This search seeks the strain along [0001] under uniaxial stress for which the transverse strain of Co2NiCu2 (P3m1) equals 0.34 % within 0.03 %. All runs are PBEsol calculations in VASP. Only the settings -1.5, -0.75, +0.75 and +1.5 % are available for calculation.

Run 1 is at +0.75 % and gives -0.17 %.

The last result was too low. The relevant physical fact is that a crystal that is stretched in one direction usually shrinks across it. Accordingly, -0.75 % was chosen next. This run gave 0.17 %.

A linear estimate from the last two runs places the target near -1.50 %. The run at -1.5 %, the nearest available setting, gives 0.36 %.

The deviation from 0.34 % is within the tolerance. In total, the search took three runs.